## Searching crystals of four elements for a wanted longitudinal speed of sound

The task: among 12 crystals of four elements, find a crystal with a longitudinal speed of sound of 6.814 km/s, within 0.100 km/s. LAMMPS with rigid-ion Morse calculates one candidate after another. Earlier calculations provide the following values of the volume per atom for the candidates.

| candidate | structure | volume per atom (Å³) |
|---|---|---|
| Sc2ZnSiO6 | P2_1/c | 9.90 |
| Mg3ZnSi4O12 | C2 | 11.07 |
| BaCaSn2O6 | Fm-3m | 13.52 |
| Ba4ZrSnO8 | C2/m | 16.71 |
| Ba3Ti2SnO9 | Cmmm | 13.22 |
| ZrSi2GeO8 | C2 | 16.11 |
| Mg2ScAl3O8 | R-3m | 10.10 |
| Li2TiCoO4 | C2/m | 9.31 |
| SiGe2SnO8 | Cmmm | 9.74 |
| Li2CoGeO4 | P2/m | 8.95 |
| Mg2GeSnO6 | Cm | 11.91 |
| SrCaSn2O6 | Imm2 | 12.93 |

Earlier results for crystals of four elements show that those with a larger volume per atom mostly have a lower longitudinal speed of sound, and this guides the choice of the next candidate. The first candidate, Ba3Ti2SnO9, gives 6.572 km/s. A smaller volume per atom should raise the value, so we try SrCaSn2O6 (12.93 Å³) and find 6.774 km/s. So the search ends here, with the crystal it looks for.